# Going through crystals that contain silicon for one with the wanted longitudinal speed of sound

Which of these 10 crystals that contain silicon has a longitudinal speed of sound of 5.6 km/s, give or take 0.2 km/s? We work through them one by one with r2SCAN runs in VASP. Here is the mean atomic mass for every candidate, known before the search:

```
candidate,structure,mean atomic mass (u)
Si3Bi4,P-43m,131
Be2SiGeAsP3,P1,36
Si3Sb4,P-43m,82
TiSi,Cmmm,38
Si3As4,P-43m,55
ZrSiO4,I4_1/amd,31
SrSi2,P4_332,48
Si2Ge,P3m1,43
Si13Sn,R3,35
TaPtSi,Pnma,135
```

For crystals that contain silicon, past results show mean atomic mass and longitudinal speed of sound mostly moving in opposite directions: a higher mean atomic mass, a lower longitudinal speed of sound. That steers the search. Run 1 is TaPtSi, and the longitudinal speed of sound comes out as 4.9 km/s. That falls short. Trying a lower mean atomic mass with Si3Bi4 (131 u) gives 3.2 km/s. Not what the rule of thumb predicted: Si3Bi4 is further off. Mean atomic mass isn't everything here. On to the next. Since we fell short, the next candidate is Si3Sb4, whose mean atomic mass is lower at 82 u. It comes out at 4.2 km/s. Below target. Next is SrSi2, with a lower mean atomic mass (48 u). Result: 5.7 km/s. So this crystal is the one the search was after. Done after four runs.